Calculations with MACE-MPA-0 in MACE were made, one candidate at a time, to find which of 16 crystals that contain tin had a transverse speed of sound of 3.651 km/s within 0.090 km/s.

Each candidate's mean nearest-neighbour distance, known from previous calculations, is shown in the table below.

```
candidate,structure,mean nearest-neighbour distance (Å)
CoAuSn2,P-3m1,2.634
SnPb6Se7,I4/mmm,3.082
Si4Ge3Sn3,Imm2,2.492
CuPdSn,I4/mmm,2.677
GeSnPb2Se4,P4/mmm,3.033
Ba2ZrSnO6,P4/mmm,2.272
TiRu2Sn,Heusler,2.707
MnSnBi,Fmmm,2.903
SiGe3Sn2,P3m1,2.529
SiGe2SnO8,Imm2,1.867
Ge3Sn5,P-43m,2.692
TiSn3Te4S4,C2/m,2.647
Co2AuSn,P4/mmm,2.703
Ag2AuSn,Pm,2.968
Zr5SnN8,R-3m,2.139
HfSiSn2O8,C2/m,1.919
```

Earlier results for crystals that contain tin showed that those with a larger mean nearest-neighbour distance mostly had a lower transverse speed of sound. This guided the choice of candidates.

The calculation for CoAuSn2, taken first, gave 1.944 km/s. Being too low, the result pointed to a smaller mean nearest-neighbour distance. HfSiSn2O8 (1.919 Å) was calculated next and gave 3.835 km/s. Too high, so the search moved to a larger mean nearest-neighbour distance, choosing Ba2ZrSnO6 at 2.272 Å. It gave 3.598 km/s. That result was within the tolerance, and the search among the crystals ended with this one.